Which of 11 films that contain platinum has a maximum atomic spin moment of 3.8 μB, within 0.2 μB? We calculated the maximum atomic spin moment one candidate at a time with PBE in CP2K 2026.2. Before the calculations, the structures were relaxed with a different method, PBEsol. For each candidate the density of states near the Fermi level is already known from earlier calculations:

```
candidate	crystal structure	film	DOS within 0.2 eV of the Fermi level (states/eV per atom)
CoPt2Mo(110)	–	8 Å, Mo at the surface	1.20
Fe2Pt3Si(110)	–	11 Å, Si at the surface	0.51
Fe3Pt(111)	Cu3Au type	6.4 Å	1.19
CrPtSb2(10-10)	P-3m1	10.7 Å	0.45
Mn2PtIr(001)	C2/m	4.3 Å	1.06
Fe3Ni2Pt3(111)	–	8 Å, Pt at the surface	0.77
Ni2Pt(001)	–	10 Å, Pt at the surface	2.42
FePt(110)	P4/mmm	3.8 Å	0.91
Fe2NiPt(110)	Pmmm	4.2 Å	1.06
MnPtSb(110)	half-Heusler	8.7 Å	0.36
Ni3Pt(111)	Cu3Au type	4.2 Å	1.60
```

Since films that contain platinum with a higher density of states near the Fermi level have mostly shown a smaller maximum atomic spin moment in earlier results, the candidates are chosen with this in mind.

A first calculation for Fe2NiPt(110) yields a maximum atomic spin moment of 3.1 μB.

The result is under the target, so the next choice was Fe3Ni2Pt3(111), with its lower density of states near the Fermi level of 0.77 states/eV per atom. It gives 2.8 μB.

Against the rule of thumb, Fe3Ni2Pt3(111) took the value further from the target, which shows that the density of states near the Fermi level alone does not decide the outcome. The search went on. Since the result is too low, we chose MnPtSb(110), whose density of states near the Fermi level is lower at 0.36 states/eV per atom, and obtained 4.4 μB.

Joining the last two results by a straight line suggests a density of states near the Fermi level of roughly 0.51 states/eV per atom. The closest remaining candidate is Fe2Pt3Si(110), at 0.51 states/eV per atom, which yields 3.1 μB.

The last two results, taken on a straight line, call for a density of states near the Fermi level near 0.43 states/eV per atom, and the best match remaining, CrPtSb2(10-10) with 0.45 states/eV per atom, gives 3.8 μB.

This is within the tolerance, so the crystal sought has been found after five runs.